We are looking for a crystal with a net spin moment per atom of 0.5 μB, within 0.1 μB, among 9 crystals of four elements. The net spin moment per atom of each candidate is calculated with PBEsol in VASP 6.6.1, one by one.

The table below collects the mean nearest-neighbour distance of each candidate, taken from earlier calculations.

| candidate | mean nearest-neighbour distance (Å) |
|---|---|
| LaTi2RuO6 (Cm) | 2.00 |
| LiMnPO4 (P-42c) | 1.69 |
| La2AlRuO6 (Fm-3m) | 2.04 |
| NaVSeO (Pmm2) | 2.13 |
| Ti2TaVO8 (Pmmm) | 1.97 |
| Li2NiCuO4 (Imma) | 1.94 |
| VMnBi2Br2 (Pm) | 2.63 |
| MnCuTeSe (R3m) | 2.62 |
| AlGaFe2Co4 (P4/mmm) | 2.44 |

Among crystals of four elements, a larger mean nearest-neighbour distance has mostly gone together with a larger net spin moment per atom in earlier results. That helps decide which candidate to try.

1. VMnBi2Br2 goes first, and its net spin moment per atom comes out at 1.1 μB.
2. That is too high, so the next pick has a smaller mean nearest-neighbour distance: NaVSeO, at 2.13 Å. It gives 0.5 μB.

That matches the target of 0.5 μB, so this crystal is the one the search was after.